# Picking a crystal by its band gap among crystals that contain arsenic

Which of these 9 crystals that contain arsenic has a band gap of 1.0 eV, within 0.1 eV? We calculate the band gap one candidate at a time with HSE06@PBE in GPAW 26.7.0. Before these calculations, the structures had been relaxed with PBEsol. This table gives the known mean atomic mass for every candidate.

| candidate | structure | mean atomic mass (u) |
|---|---|---|
| AlInAs2 | F-43m | 72.9 |
| GaIn2As2P | Cm | 80.0 |
| AlGa3Sb2As2 | Pm | 78.7 |
| Al2Ga3As5 | Cm | 63.8 |
| AlGa8InAs10 | P-4 | 72.4 |
| Al3In3As2P4 | Cm | 58.3 |
| MgZnAs2O7 | C2 | 32.0 |
| Al4SbAsP2 | I-4 | 45.8 |
| AlGaIn4As5P | Cm | 80.1 |

The choice follows a trend seen for crystals that contain arsenic. Earlier results show that a higher mean atomic mass mostly comes with a smaller band gap.

We start with Al3In3As2P4: 2.2 eV.

Too high. We move to a higher mean atomic mass and take AlGa3Sb2As2, with 78.7 u, which gives 1.0 eV.

That matches the target 1.0 eV within the tolerance, so this is the crystal we wanted.